A target elastic constant C33 among crystals that contain iodine

This section seeks, among 8 crystals that contain iodine, one whose elastic constant C33 is 23.8 GPa within 0.9 GPa. Each candidate is calculated in turn with r2SCAN+D3(BJ) in the unnamed plane-wave code.

Listed in the following table is the volume per atom of each candidate, as obtained in earlier calculations.

| candidate | volume per atom (Å³) |
|---|---|
| CuI2 (P4_2/nmc) | 32.01 |
| ZnI2 (P4_2/nmc) | 36.11 |
| YIO (P4/nmm) | 23.66 |
| HgI2 (P4_2/nmc) | 40.89 |
| SrCaSbI (P4/mmm) | 35.43 |
| LaIO (P4/nmm) | 26.40 |
| YI (P-3m1) | 35.55 |
| MgI2 (P4_2/nmc) | 40.17 |

Within crystals that contain iodine, earlier results show that the elastic constant C33 is mostly lower where the volume per atom is larger. This tendency guides the selection. First, MgI2 is calculated, giving an elastic constant C33 of 14.2 GPa. Next comes ZnI2, chosen for its smaller volume per atom of 36.11 Å³ because the last result was too low, and it yields 17.1 GPa. Drawing a straight line through the last two results places the target near a volume per atom of 26.73 Å³. The closest remaining candidate is LaIO, with 26.40 Å³, which yields 23.8 GPa. The tolerance is satisfied, which identifies this crystal as the one the search was looking for.